The question was at which biaxial strain in the (0001) plane the minimum direct gap of Si3Ge3N8 (R3) reached 4.527 eV, within 0.020 eV. It was answered with HSE06@PBE calculations in GPAW. The calculations used structures previously relaxed with PBEsol. Runs were available for -3.6, -2.4, -1.2 and 0 %, and only for these.

At −3.6 %, the starting point, the result was 4.835 eV. Next came −2.4 %, which gave 4.810 eV. It was chosen because the first run, made at an extreme setting, had given a value that was too high, leaving settings on one side only. A further step in the same direction, to −1.2 %, gave 4.714 eV. The last step went the right way but not far enough, so 0 %, further on, was run next. It gave 4.533 eV. The search ended here, since the result was within the tolerance.